Exercise: at which biaxial strain in the (0001) plane does the mean nearest-neighbour distance of Ca3SnI8 (P3m1) reach 3.1396 Å, within 0.0009 Å? We answer this with calculations using rev-vdW-DF2 in VASP 6.6.1. A calculation is possible at -1, -0.5, 0, +0.5 and +1 %, but at no other setting.

At +1 %, the first calculation gives 3.1573 Å. We have a value that is too high. It is known that stretching a crystal usually moves its atoms apart. This points to +0.5 % as the next setting. That run gives 3.1532 Å. A straight line through the last two runs reaches the target at about −1.16 %. The nearest setting available is −1 %. It gives 3.1400 Å. This value is close enough to the target of 3.1396 Å. The search stops here.